This search looks among 9 crystals that contain lead for one with a band gap of 2.331 eV, within 0.100 eV. Candidates are calculated one by one with HSE06@PBE in GPAW. The structures used here were relaxed with PBEsol before these calculations were made.

The table below gives the mean atomic mass of each candidate, which is already known.

```
candidate,structure,mean atomic mass (u)
SrZr2PbO6,Pmm2,57.33
Ag2GePbS4,I-4,77.98
Hf2SiPbO8,I-4m2,60.02
Rb2SnPbCl6,P4/m,70.95
PbZrO3,Amm2,69.28
PtPb4O6,R-3c,101.81
CdPb2Te3,C2,151.60
Ba4Zr2SnPbO12,I4/mmm,62.48
Zr2CdPbS6,Pmm2,69.44
```

Among crystals that contain lead, a higher mean atomic mass mostly goes with a smaller band gap. This follows from earlier results and guides the search.

The search begins with PbZrO3. Its band gap is 3.648 eV.

The result is above the target. The next choice is PtPb4O6, with a higher mean atomic mass of 101.81 u. It gives 1.335 eV.

Joining the last two results by a straight line points to a mean atomic mass near 87.80 u. Ag2GePbS4 is nearest among those left, with 77.98 u, and gives 1.673 eV.

This is too low, so the next candidate has a lower mean atomic mass: Zr2CdPbS6, with 69.44 u. It gives 1.740 eV.

This search closes without a result. The target is 2.331 eV. The results so far place the wanted mean atomic mass between 69.28 u and 69.44 u. No untried candidate has a value there. The best result was 1.740 eV, for Zr2CdPbS6.